We ask at which biaxial strain in the (001) plane the density of states near the Fermi level of NbCoRhRu (Pmmm) reaches 0.913 states/eV per atom, within 0.006 states/eV per atom, and answer this with calculations using PBEsol in Quantum ESPRESSO. We restrict the runs to 0, +1.5, +3 and +4.5 %, and no intermediate settings are computed.

The search starts at 0 %, where the result is 0.892 states/eV per atom. Because the opening run already sits at the end of the range and falls short of the target, the search can only continue in one direction. The next run uses +3 % and yields 0.959 states/eV per atom. The linear estimate from the last two runs points to about +0.9 %. We run the nearest available setting, +1.5 %, and obtain 0.914 states/eV per atom. This meets the target of 0.913 states/eV per atom within the tolerance, so no further runs are needed.